Among 10 crystals of space group I4/mmm that contain oxygen, one is sought whose band gap equals 0.867 eV within 0.100 eV. Each candidate is calculated in turn with LDA in FLEUR. All structures had first been relaxed using r2SCAN, and these calculations start from the relaxed geometries.

The table lists each candidate together with its mean atomic mass, which is already known.

\begin{tabular}{lr}
\hline
candidate & mean atomic mass (u) \\
\hline
Ba2GeO4 & 58.8 \\
BaTa2Bi2O9 & 75.8 \\
Ba2SnO4 & 65.3 \\
SrO2 & 39.9 \\
Bi2SeO2 & 105.8 \\
CaO2 & 24.0 \\
Bi2TeO2 & 115.5 \\
Ta2PbBi2O9 & 80.8 \\
Ba2PbO4 & 78.0 \\
Ba2SiO4 & 52.4 \\
\hline
\end{tabular}

The choice is guided by earlier results for crystals of space group I4/mmm that contain oxygen, in which a higher mean atomic mass was mostly accompanied by a smaller band gap.

The search begins with Bi2TeO2, and the calculation gives 0.000 eV.

The value falls short of the target. The next choice is Bi2SeO2, which has a lower mean atomic mass of 105.8 u, and the calculation gives 0.334 eV.

The last two results, joined by a straight line, indicate a mean atomic mass of about 90.3 u. The next candidate is therefore Ta2PbBi2O9, whose mean atomic mass of 80.8 u is closest, and the calculation gives 1.769 eV.

The search ended without a match. Judging from the results so far and the rule that guided the search, the sought crystal should have a mean atomic mass between 80.8 u and 105.8 u, but none of the untried candidates falls in that range. The closest result, 0.334 eV, belonged to Bi2SeO2.